Here, 12 crystals of three elements are candidates. One of them should have an elastic constant C11 of 140.00 GPa, within 4.00 GPa. The candidates are calculated one by one with PBEsol, using SIESTA 5.4.2.

Earlier calculations give the following values of volume per atom for the candidates.

```
candidate         structure  volume per atom (Å³)
LiZnP          half-Heusler                  15.4
Cd2SnSe3              P-3m1                  24.1
In5As2N3              I-4m2                  20.3
Ge2SeS                 R-3m                  20.9
ScH2F                P4/mmm                  15.0
Cu3IO                 Pm-3m                  14.6
InAlSb2               P-4m2                  32.2
Sr5AlIn4             P4/mmm                  32.0
KMgF3      cubic perovskite                  12.9
K2PdF4               P4/mmm                  17.9
KMg2Ga                F-43m                  25.7
La3InB                Pm-3m                  29.2
```

For crystals of three elements, earlier results indicate that a larger volume per atom mostly goes with a lower elastic constant C11. The candidates are chosen with this in mind. First, K2PdF4 is calculated. The result is 45.28 GPa. This is too low. So a crystal with a smaller volume per atom is taken next: KMgF3, with 12.9 Å³. It gives 140.71 GPa. This crystal is accordingly the one looked for, and no further crystals are examined.